The question is which of 12 crystals that contain tantalum has a formation energy of -0.720 eV/atom. A tolerance of 0.030 eV/atom is allowed. Each candidate is calculated one at a time with PET-MAD-S 1.6 in UPET.

The following table shows the mean atomic mass for each candidate. These values are known in advance.

| candidate | mean atomic mass (u) |
|---|---|
| Ta3Nb2Si2C3 (Imm2) | 82.09 |
| Ta3V (Cmmm) | 148.45 |
| TaNbAs2 (Imm2) | 105.92 |
| Hf3TaWC5 (Imm2) | 96.03 |
| Ta3WC4 (Pm-3m) | 96.84 |
| Ta2NbWC4 (R3m) | 85.84 |
| TaNb2P3 (Immm) | 76.61 |
| Ta2WMoCN (P2/m) | 111.28 |
| Ta3Au (Pm-3n) | 184.95 |
| TaWMoC2 (R3m) | 96.95 |
| Ta2Mo (Fmmm) | 152.62 |
| TaMo2N3 (R32) | 69.15 |

We limit the rule to crystals that contain tantalum. For these, earlier results show that a higher mean atomic mass mostly means a higher formation energy. The next candidate is chosen accordingly. TaWMoC2 is calculated first. Its formation energy is -0.204 eV/atom. The result lies above the target. So we move to a lower mean atomic mass. TaMo2N3, with 69.15 u, gives -0.733 eV/atom. That is the crystal we wanted. The search took two runs.